The question addressed here is which biaxial strain in the (001) plane gives HfO2 (rutile) a strain normal to the plane of −1.00 %, with a tolerance of 0.20 %. The answer is obtained from PET-OMat-S calculations in UPET 0.3.1. Calculations are available only at the following settings: -3, -1.5, +1.5 and +3 %.

The search begins at −1.5 %, where the result is 0.98 %. At this stage the result is too high. It is known that a crystal that is stretched in a plane usually gets thinner across it. The search therefore moves to +1.5 %, where the calculated value is −0.87 %. The result matches the target within the tolerance, and the workflow stops after two runs.